We looked for the biaxial strain in the (010) plane at which the mean nearest-neighbour distance of ZrHfTi2Si4 (Pm) comes to 2.525 Å, allowing a tolerance of 0.001 Å. Each run used PBEsol in VASP. Bear in mind that we can only look at 0, +1, +2 and +3 %, since those are the settings for which runs can be done here.

The search begins at 0 %, which gives 2.519 Å. The value so far is too low. Since stretching a crystal usually moves its atoms apart, the next setting to try is +1 %, which gives 2.525 Å. That meets the target within the tolerance, which ends the search after two runs.